Finding a crystal with a wanted band gap among crystals that contain gallium

Which of 9 crystals that contain gallium has a band gap of 0.163 eV, within 0.030 eV? We calculate the band gap for one candidate at a time with PBEsol in Quantum ESPRESSO.

The mean atomic mass of every candidate is known in advance. It is listed below.

```
candidate	structure	mean atomic mass (u)
YGa2InN4	P2/m	50
AlGa5P4N2	Cm	44
Sc4GaInBi2N8	Cmmm	56
Ga5Sb3AsP	R3m	82
AlGa3Sb4	Amm2	90
AlGa3In2P6	P3m1	54
Al5GaP3N3	Cm	28
Zr2GaBi	Amm2	115
Ga3AlN4	Pmm2	37
```

Earlier results for crystals that contain gallium link the two properties: a higher mean atomic mass usually means a smaller band gap. We use this to choose.

Ga3AlN4 is tried first. Its band gap is 2.222 eV.

Since the value is too high, the next candidate has a higher mean atomic mass. That is Zr2GaBi, with 115 u. Its result is 0.000 eV.

The result falls short of the target, so a lower mean atomic mass is needed. AlGa3Sb4 has 90 u and gives 0.157 eV.

This crystal fits. No further candidate is needed.